The band gap of 11 crystals of three elements is calculated one by one with HSE06@PBE in GPAW until one comes within 0.2 eV of 1.3 eV. Before these calculations, the structures were relaxed with PBE+D3(BJ).

Each candidate's mean atomic mass is known beforehand and is shown in the following table.

\begin{tabular}{lr}
\hline
candidate & mean atomic mass (u) \\
\hline
ZnPO3 (R3) & 28.87 \\
In2SeS (P2/m) & 85.17 \\
CaH2O2 (P-3m1) & 14.82 \\
W3MoSe8 (Cmcm) & 106.60 \\
CaCdI4 (P2/m) & 110.01 \\
Cd2HgCl6 (C2/m) & 70.90 \\
CaPb2I6 (P3m1) & 135.10 \\
W4TeS7 (Cm) & 90.62 \\
LuYCl6 (C2) & 59.57 \\
Ga7InTe8 (P3m1) & 101.48 \\
Li2TeO3 (C2/c) & 31.58 \\
\hline
\end{tabular}

Since earlier results for crystals of three elements show that those with a higher mean atomic mass mostly have a smaller band gap, the mean atomic mass of each candidate offered a guide to where its band gap would lie.

Ga7InTe8 is calculated first. Its band gap is 0.7 eV. With the value too low, a candidate with a lower mean atomic mass follows. W4TeS7, whose mean atomic mass is 90.62 u, gives 1.3 eV. This matches the target of 1.3 eV, so the search stops with this crystal.